We need the share of S replaced by Se that brings the band gap of SiS2 (I-42d) to 3.059 eV, within 0.030 eV. Runs are made with r2SCAN in VASP 6.6.1. The input structures had already been relaxed using PBEsol. Runs are possible at 0, 25, 50, 75 and 100 % only.

Run 1 at 50 % gives 2.823 eV. The value is below target. To find the direction, we run at 0 %. Result: 3.359 eV. A straight line through the last two runs reaches the target at about 28 %. The nearest available setting is 25 %. It gives 3.073 eV. The target was 3.059 eV. This result is within the tolerance, so the search stops.

The runs above are summarized in the table below, oldest first.

| share replaced (%) | band gap (eV) |
|---|---|
| 50 | 2.823 |
| 0 | 3.359 |
| 25 | 3.073 |